### Which of the crystals of space group I4/mmm has the Fermi velocity we want

Which of these 8 crystals of space group I4/mmm has a Fermi velocity of 3.677 ×10⁵ m/s, within 0.100 ×10⁵ m/s? We find out by calculating Fermi velocity for one candidate after another with SCAN+rVV10 in VASP.

Let's start from what we have: the volume per atom of every candidate, known from earlier calculations.

| candidate | volume per atom (Å³) |
|---|---|
| AuPt2 | 15.44 |
| Pt2Si | 14.89 |
| Pt2Rh | 14.29 |
| KC2 | 21.79 |
| AgPt2 | 15.35 |
| KN2 | 17.66 |
| KO2 | 15.81 |
| PdPt2 | 14.65 |

So to pick the next candidate, we lean on what earlier results show for crystals of space group I4/mmm: those with a larger volume per atom mostly have a lower Fermi velocity.

The first candidate is KO2, which gives 1.296 ×10⁵ m/s.

Too low. Next is Pt2Rh, whose volume per atom is smaller at 14.29 Å³, and it gives 4.075 ×10⁵ m/s.

The linear estimate from the last two results says volume per atom should be about 14.51 Å³. We take PdPt2, with 14.65 Å³, the closest left, and get 3.698 ×10⁵ m/s.

This crystal fits, and the search ends after three runs.